The goal is an ionisation energy of 5.47 eV, within 0.05 eV. The candidates are 10 sheets that contain gallium. We compute them one by one using PBE0@PBE in GPAW. The atoms were not relaxed in these runs. That step had been done before, with PBE. Earlier calculations already give the band gap for each candidate. The table shows them.

| candidate | band gap (eV) |
|---|---|
| GaTeCl | 3.8 |
| GaSe | 3.3 |
| Ga3Se2S | 3.4 |
| GaInTe2 | 2.7 |
| GaTe | 2.7 |
| GaN | 4.2 |
| Ga3SbTe6 | 1.3 |
| GaBi2SbTe6 | 1.2 |
| GaInSe2 | 3.0 |
| GaBiTe2Se | 2.3 |

We can lean on earlier results for sheets that contain gallium. In those, the ionisation energy is mostly higher where the band gap is larger. So we pick candidates with that in mind.

First up is Ga3Se2S, which gives 6.80 eV.

That is too high. So we want a crystal whose band gap is smaller. We take Ga3SbTe6, with a band gap of 1.3 eV. It gives 5.44 eV.

This meets 5.47 eV within the tolerance. So the search has found its crystal.